This part of the report searches for the pressure that gives FeB4 (Pnnm) a density of 4.760 g/cm³, within 0.008 g/cm³, based on calculations with PBEsol in GPAW. Only the settings 0, 2.5, 5, 7.5 and 10 GPa were available for the runs.

At 0 GPa, the first calculation gives 4.655 g/cm³.

Physics gives a clear hint here: pressure raises the density. With the value too low, the next setting to try was 2.5 GPa, and it produced 4.695 g/cm³.

A linear estimate from the last two runs puts the target near 6.6 GPa, so I chose the nearest available setting, 7.5 GPa, where the result is 4.774 g/cm³.

Since the results at 2.5 GPa and 7.5 GPa lie on either side of the target, the next step is 5 GPa, which lies between them and gives 4.736 g/cm³.

Neither 5 GPa nor 7.5 GPa meets the tolerance, although the target of 4.760 g/cm³ lies between their results and the two settings are neighbours. The closest result is 4.774 g/cm³, from 7.5 GPa. Drawing a straight line between both results gives about 6.6 GPa for the target.